Searching crystals that contain tin for a chosen density of states near the Fermi level

Among 11 crystals that contain tin, we look for a density of states near the Fermi level of 0.546 states/eV per atom with a tolerance of 0.020 states/eV per atom. The density of states near the Fermi level of each candidate is calculated with r2SCAN in the unnamed code, one at a time. Before these calculations, the structures had been relaxed with PBE+D3(BJ), which is a different method.

Below, the candidates are listed together with their mean atomic mass, which is known beforehand.

```
candidate,mean atomic mass (u)
Mg2HgSnO4 (R3m),54.0
Sn2TeSe2S (P3m1),92.5
NbVSnS6 (Cm),50.5
ZrSnSe4 (C2/m),87.6
VSnTe4 (P3m1),113.3
ZrSnSe4 (P2/m),87.6
TiSnS4 (P2/m),49.1
VSnS4 (P2/m),49.6
TiNbSnSe6 (Cm),81.5
TaSnSe4 (P2/m),102.6
Sn3TeSe4S (P3m1),92.4
```

For crystals that contain tin, earlier results give a useful rule: when the mean atomic mass is higher, the density of states near the Fermi level is mostly higher too. The choice below follows this rule.

First, TiSnS4 is calculated. The result is a density of states near the Fermi level of 0.109 states/eV per atom.

To raise the result, we choose a higher mean atomic mass. The candidate TaSnSe4 (102.6 u) gives 0.394 states/eV per atom.

The result is below the target. The next choice is a crystal with a higher mean atomic mass: VSnTe4, at 113.3 u. It gives 0.650 states/eV per atom.

The search ends here without a match. From the results so far and the rule that guided the search, the wanted crystal should have a mean atomic mass between 102.6 u and 113.3 u. None of the untried candidates falls in that range. The closest result was that of VSnTe4, at 0.650 states/eV per atom.